Y2PF3 (Cmmm): setting the lattice parameter c by means of pressure

At which pressure does Y2PF3 (Cmmm) attain a lattice parameter c of 4.02 Å, within a tolerance of 0.01 Å? Calculations with PBEsol in SIESTA are used to answer this. The set of admissible settings is restricted to 0, 2, 4 and 6 GPa.

The first run, at 2 GPa, gives 4.07 Å.

At this stage the result is too high. It is known that pressure usually shortens the lattice parameters. The search therefore moves to 4 GPa, where the calculated value is 4.00 Å.

Since 2 GPa and 4 GPa are neighbours and their results fall on either side of 4.02 Å without meeting the tolerance, no further setting remains to be tried. Of the two, 4 GPa comes closest, with 4.00 Å. Interpolating linearly gives an estimate of about 3.4 GPa.